This workflow searches for the biaxial strain in the (010) plane that brings the volume per atom of ZrTiO4 (Pc) to 10.379 Å³ (tolerance 0.020 Å³). Each run is an LDA calculation in VASP. The workflow supports runs at the following settings only: -3.6, -2.4, -1.2 and 0 %.

Starting at 0 % gives a value of 10.605 Å³. At this point the result is too high. It is known that stretching a crystal usually gives it more volume, so the search moves to -2.4 %, obtaining 10.385 Å³. That is within the tolerance of the target value, and no further runs are needed.